**Screening crystals that contain silicon for a given formation energy**

A formation energy of −2.211 eV/atom, within 0.100 eV/atom, is the target. The 16 candidates are crystals that contain silicon, and each is calculated individually with PBE+U in VASP. For each candidate, the volume per atom is available from earlier calculations. The table that follows gives these values.

| candidate | structure | volume per atom (Å³) |
|---|---|---|
| CaNdGd2Si8 | P-4m2 | 20.3 |
| Gd3Rh9Si2Sn3 | P-62m | 17.5 |
| SrMn2Si2O8 | P1 | 13.8 |
| RbCoSiO4 | Pnma | 16.5 |
| Eu2MgSi2B | Fddd | 22.1 |
| CrTlSiO4 | P2_13 | 18.1 |
| CaNi2SiO6 | Cc | 11.4 |
| Eu2Mn2CoSi5 | Ibam | 16.6 |
| ZnFeSi2O6 | C2/c | 11.7 |
| Ca2CoSi2O7 | P-42_1m | 13.2 |
| Tl2NiSi2O6 | Fdd2 | 16.1 |
| CsVSi2O6 | Pmn2_1 | 16.0 |
| Fe4SiO8 | P-1 | 11.3 |
| MgMnSi2O6 | C2/c | 11.8 |
| KFeSi3O8 | P-1 | 15.2 |
| LiGd2Si3 | P6/mmm | 19.7 |

The choice of candidates rests on earlier results for crystals that contain silicon. In these, the formation energy is mostly higher where the volume per atom is larger.

Beginning with ZnFeSi2O6, the calculated formation energy is −2.616 eV/atom.

A result that is too low calls for a larger volume per atom. The candidate Ca2CoSi2O7 has 13.2 Å³. It yields −3.080 eV/atom.

The result for Ca2CoSi2O7 runs against the expected trend. Thus the volume per atom is not the only factor. Being below the target, this calls for a candidate with a larger volume per atom. CsVSi2O6, at 16.0 Å³, gives −2.705 eV/atom.

Line through the last two results: volume per atom ≈ 19.7 Å³. Nearest candidate left is LiGd2Si3 at 19.7 Å³. It gives −0.602 eV/atom.

A straight line through the last two points indicates a volume per atom of about 16.9 Å³, and Eu2Mn2CoSi5, whose volume per atom of 16.6 Å³ is the nearest among the rest, returns −0.367 eV/atom.

The result for Eu2Mn2CoSi5 moved away from the target, against the rule of thumb. The volume per atom is therefore not all that counts. Since the result lies above the target, a crystal with a smaller volume per atom is taken next: Tl2NiSi2O6, at 16.1 Å³, which gives −2.225 eV/atom.

The target is reached with Tl2NiSi2O6, which gives −2.225 eV/atom, after six runs.